Searching crystals of 5 elements for a given mean nearest-neighbour distance

Using PBEsol in VASP 6.6.1, we go through 13 crystals of 5 elements one at a time, looking for a mean nearest-neighbour distance of 2.3940 Å within 0.0300 Å. Here are the candidates with their known mean atomic mass:

| candidate | structure | mean atomic mass (u) |
|---|---|---|
| Li4TaV2BiO12 | R3 | 35.6 |
| CaNbSnPbO6 | F-43m | 55.5 |
| HfTiTaNbN4 | P2/m | 69.5 |
| ZrHfTi3MoN6 | Cm | 49.4 |
| AlGa2InAsP3 | Imm2 | 56.1 |
| BaSrCd2As4O14 | P1 | 44.2 |
| Al4B4Sb2As5P | P1 | 50.0 |
| Ga2In4Sb3As2P | C2 | 95.4 |
| Ta4W4SiCN4 | C222 | 111.1 |
| NaLaZrHfO6 | Cm | 52.8 |
| AlGaIn2SeS3 | Pm | 62.7 |
| Li4Fe4SbAsP2 | I4mm | 42.5 |
| Al2Ga2GeSb2Te | C2 | 79.6 |

Earlier results give a guide for crystals of 5 elements: when the mean atomic mass is higher, the mean nearest-neighbour distance is mostly larger as well.

Our first calculation, for AlGaIn2SeS3, gives 2.4431 Å. That is too high, so next we take a crystal with a lower mean atomic mass: AlGa2InAsP3, whose mean atomic mass is 56.1 u. It gives 2.3954 Å. This crystal meets the target, and we stop after two runs.